The question for ZnAl3GaCdO8 (R3m) is at which biaxial strain in the (0001) plane its mean nearest-neighbour distance reaches 1.9664 Å, within 0.0010 Å. We answer it with MACE-MPA-0 calculations in MACE 0.3.16. The setup allows runs at -1.5, -0.75, 0, +0.75 and +1.5 % only, and nothing in between.

The search begins at 0 %, with a result of 1.9601 Å.

Our current value was too low. Physics helps here: stretching a crystal usually moves its atoms apart. That fixes the side of the next setting, +1.5 %, and the run there gave 1.9731 Å.

From a linear estimate through the last two points, the target lies near +0.73 %. We ran the closest available setting, +0.75 %, and obtained 1.9669 Å.

That result falls inside the tolerance, and the search ends after three runs.